# A survey of crystals of space group P1 for a target band gap

The question is which of 12 crystals of space group P1 has a band gap of 0.817 eV, to within 0.100 eV. The band gap is calculated for one candidate at a time with VASP at the TPSS level. The crystal structures had previously been relaxed with PBEsol.

Each candidate's mean atomic mass is known from the outset and appears in the table that follows.

```
candidate	mean atomic mass (u)
AuPtGe7Sn	101.9
TaNbV2O10	38.3
Mg5ZnHg2Te4S4	76.7
MgZn2CdO4	41.4
Mg4SiGe2SnO12	29.1
Zr2HfSi3N8	39.8
Si3Ge5	55.9
ZrVTeS7	49.4
La2YScBe4O10	33.8
Sc2GeTe2Se2	82.2
ZrVTe3S5	68.5
HfSnSe2S2	86.5
```

Earlier results for crystals of space group P1 show that those with a higher mean atomic mass mostly have a smaller band gap, and this guides the choice of candidate.

Starting with Si3Ge5, one obtains a band gap of 0.000 eV.

The value lies below the target, and MgZn2CdO4, whose mean atomic mass of 41.4 u is lower, is tried next. The result is 0.875 eV.

This crystal therefore meets the requirement, and the search is complete.